**Search for a target band gap among crystals that contain lead**

Which of 10 crystals that contain lead has a band gap of 2.7 eV, within 0.1 eV? To answer this, the band gap is calculated for one candidate at a time with PBEsol in Quantum ESPRESSO.

Known from earlier calculations, the formation energy of the candidates is as follows.

```json
[
  {"candidate": "GePb2C2 (R3m)", "formation energy (eV/atom)": 0.86},
  {"candidate": "Sc2ZrPbO6 (I-42m)", "formation energy (eV/atom)": -2.88},
  {"candidate": "CsPbF3 (cubic perovskite)", "formation energy (eV/atom)": -2.50},
  {"candidate": "Na2CdPb (F-43m)", "formation energy (eV/atom)": -0.15},
  {"candidate": "TiPbSeO2 (Pmm2)", "formation energy (eV/atom)": -1.72},
  {"candidate": "CdPb4Se5 (I-4m2)", "formation energy (eV/atom)": -0.31},
  {"candidate": "BaPbIClF2 (Pm)", "formation energy (eV/atom)": -2.42},
  {"candidate": "GePbB2O6 (R-3)", "formation energy (eV/atom)": -2.02},
  {"candidate": "SnPbC2 (P-4m2)", "formation energy (eV/atom)": 1.12},
  {"candidate": "Pb5Se2S3 (R-3m)", "formation energy (eV/atom)": -0.55}
]
```

Among crystals that contain lead, a higher formation energy has mostly gone with a smaller band gap in earlier results. The choice of candidate follows this.

1. First in line is TiPbSeO2. Its calculated band gap is 0.0 eV.
2. The value is below the target. Moving to a lower formation energy, the search turns to Sc2ZrPbO6 (−2.88 eV/atom), which gives 2.7 eV.

The result matches the target of 2.7 eV within the tolerance, so this is the crystal that was looked for.